To find a band gap of 3.836 eV, within 0.200 eV, among 10 crystals that contain scandium, we calculate the band gap of single candidates in turn, with r2SCANh in VASP. The crystal structures used here had been relaxed beforehand with r2SCAN.

For every candidate the mean atomic mass is known beforehand, and we list it below.

| candidate | mean atomic mass (u) |
|---|---|
| ScGa2N3 (Immm) | 37.74 |
| Y2ScN3 (Immm) | 44.13 |
| Sc4Ga2Ge3O15 (Cc) | 32.38 |
| ScPdAs (half-Heusler) | 75.43 |
| Sc2AlInN4 (C2/m) | 35.97 |
| ScPdSb (half-Heusler) | 91.05 |
| Na2ScPCO7 (P2_1/m) | 20.49 |
| LuScTa2O8 (P2) | 59.15 |
| ScPdP (half-Heusler) | 60.78 |
| Sc2TaNbO8 (P2) | 40.98 |

We let earlier results for crystals that contain scandium guide the choice. In those, a higher mean atomic mass mostly came with a smaller band gap.

1. Our first candidate, Sc4Ga2Ge3O15, has a band gap of 5.251 eV.
2. Since we are above the target, we choose a crystal with a higher mean atomic mass. Y2ScN3, at 44.13 u, gives 1.068 eV.
3. The last two results, joined by a straight line, reach the target at a mean atomic mass of roughly 36.35 u. Sc2AlInN4, with 35.97 u, is the nearest candidate left, and its result is 2.727 eV.

With three runs completed, the search has found nothing, and it is worth seeing why it stops. The rule guiding the search, applied to the results so far, calls for a mean atomic mass between 32.38 u and 35.97 u when aiming at 3.836 eV. No untried candidate falls between those values. The closest we came was 2.727 eV, for Sc2AlInN4.